Searching lead-doped crystals for a chosen substitution energy

Among 11 lead-doped crystals, we calculate the substitution energy of one candidate at a time with SevenNet-0 in SevenNet, looking for one within 0.200 eV of 1.242 eV.

From previous calculations, the candidates have these values of distance to the site's neighbours:

```json
[
  {"candidate": "BiSbTe2Se", "crystal structure": "–", "defect": "Pb-doped, sheet, cell of 20 atoms", "mean distance to neighbours (Å)": 3.1598},
  {"candidate": "SiSnC2", "crystal structure": "P3m1", "defect": "Pb-doped, cell of 36 atoms", "mean distance to neighbours (Å)": 2.2078},
  {"candidate": "Li3Bi", "crystal structure": "Fm-3m", "defect": "Pb-doped, cell of 32 atoms", "mean distance to neighbours (Å)": 3.1734},
  {"candidate": "Li3Sb", "crystal structure": "P6_3/mmc", "defect": "Pb-doped, cell of 24 atoms", "mean distance to neighbours (Å)": 3.0833},
  {"candidate": "Al3Ga2AsP4", "crystal structure": "R3m", "defect": "Pb-doped, cell of 30 atoms", "mean distance to neighbours (Å)": 2.6790},
  {"candidate": "ScGa2InO6", "crystal structure": "R3", "defect": "Pb-doped, cell of 40 atoms", "mean distance to neighbours (Å)": 2.3153},
  {"candidate": "AlIn5As2P4", "crystal structure": "Cm", "defect": "Pb-doped, cell of 36 atoms", "mean distance to neighbours (Å)": 2.7350},
  {"candidate": "Tl", "crystal structure": "hcp", "defect": "Pb-doped, −1% biaxial strain in the (0001) plane, cell of 36 atoms", "mean distance to neighbours (Å)": 3.5020},
  {"candidate": "Cu3Ag3N2", "crystal structure": "P-4m2", "defect": "Pb-doped, cell of 32 atoms", "mean distance to neighbours (Å)": 2.6052},
  {"candidate": "Sc2AlGaO6", "crystal structure": "R3", "defect": "Pb-doped, cell of 40 atoms", "mean distance to neighbours (Å)": 2.2627},
  {"candidate": "Sr2HfRuO6", "crystal structure": "I4/m", "defect": "Pb-doped, cell of 30 atoms", "mean distance to neighbours (Å)": 2.8788}
]
```

Previous results give us a rule of thumb for lead-doped crystals. When their distance to the site's neighbours is larger, their substitution energy is mostly lower, and this guides the choice.

Pb-doped Tl goes first, and its substitution energy comes out at -0.104 eV.

That falls short of the target, which points to a smaller distance to the site's neighbours. The choice is Pb-doped Li3Bi, with a distance to the site's neighbours of 3.1734 Å, and it comes out at 1.435 eV.

This is the crystal we were looking for.